Matching a wanted elastic constant C44 among crystals of space group P-6m2 that contain tin

This report tracks a search among 14 crystals of space group P-6m2 that contain tin for an elastic constant C44 of 64.72 GPa within 2.00 GPa, using PET-OMat-S in UPET, one candidate per run. Known mean nearest-neighbour distance of the candidates, from earlier calculations:

| candidate | mean nearest-neighbour distance (Å) |
|---|---|
| SrAlSn | 2.96 |
| GaAg6Sn | 2.95 |
| Cu2SnBi | 2.64 |
| Fe12SnPbBi2 | 2.55 |
| ZrCo6Ge5Sn | 2.48 |
| Ni2CuSn | 2.43 |
| Ni7Sn4 | 2.51 |
| NiCuSn2 | 2.59 |
| V3Mn3Sn2 | 2.53 |
| V3Mn3SnPb | 2.53 |
| LaCeRu2Sn2 | 2.89 |
| InCu2Sn | 2.62 |
| Mn6InSn | 2.56 |
| Fe6Si3GeSn2 | 2.42 |

Earlier results for crystals of space group P-6m2 that contain tin show that those with a larger mean nearest-neighbour distance mostly have a lower elastic constant C44. This guides the choice.

1. Starting with NiCuSn2, we obtain an elastic constant C44 of 50.86 GPa.
2. Below target. The next candidate, Ni2CuSn, has a smaller mean nearest-neighbour distance of 2.43 Å and gives 53.21 GPa.
3. Since the value is too low, we pick Fe6Si3GeSn2, whose mean nearest-neighbour distance is smaller at 2.42 Å. The result is 66.44 GPa.

That matches the target of 64.72 GPa, so this crystal is the one sought. The search ends after three runs.